For LuAl2GaO6 (R3) I look for the biaxial strain in the (10-10) plane that brings the band gap to 3.735 eV, give or take 0.030 eV, using PBEsol in GPAW 26.7.0. I did not relax the structures with the method used for these numbers. They were relaxed with PBE first. My calculations are restricted to -1.2, 0, +1.2 and +2.4 %, so the answer has to come from those runs.

The first setting I try is 0 %. Result: 3.590 eV. That is too low, and one run does not tell me which way to move, so I try +2.4 % next. It gives 3.212 eV. A straight line through the last two runs reaches the target at about −0.9 %. The nearest available setting is −1.2 %, which gives 3.728 eV. This is close enough to 3.735 eV, and the search ends.